At which pressure does the band gap of Zr2TiGeO8 (Cm) reach 4.08 eV, within 0.01 eV? Calculations with LAK in VASP 6.6.1 answer this. The atomic positions and cell shapes are relaxed beforehand with r2SCAN. Each candidate setting must come from this list: 0, 5, 10, 15 and 20 GPa.

Starting at 0 GPa, we get 3.76 eV. The search starts at an extreme setting, and the value there is too low. That leaves only one direction to go. Setting 5 GPa comes next and yields 3.85 eV. A linear estimate from the last two results points to about 17.8 GPa. We run the closest setting, 20 GPa, and get 4.08 eV. This result lies close enough to the target of 4.08 eV, and the search ends after three runs.